Searching sheets that contain tungsten for a given minimum direct gap

Using r2SCAN+D3(BJ) in GPAW 26.7.0, we go through 8 sheets that contain tungsten one at a time, looking for a minimum direct gap of 1.77 eV within 0.03 eV. We start from known values. Earlier calculations give the following mean nearest-neighbour distances:

```
candidate          form  mean nearest-neighbour distance (Å)
WSe2       single layer                                2.530
WAsBr      single layer                                2.580
WTeSe          3 layers                                2.598
WTeS       single layer                                2.521
W2TeS3     single layer                                2.453
W2Se3S     single layer                                2.467
W3MoSeS7   single layer                                2.412
WMoSe4     single layer                                2.526
```

We can use a trend from earlier results. For sheets that contain tungsten, the minimum direct gap is mostly smaller where the mean nearest-neighbour distance is larger. Our first calculation, for WTeSe, gives 0.82 eV. The value is too low. Going to a smaller mean nearest-neighbour distance, the next candidate is W2TeS3 at 2.453 Å, giving 1.74 eV. This is the crystal we were looking for, found after two runs.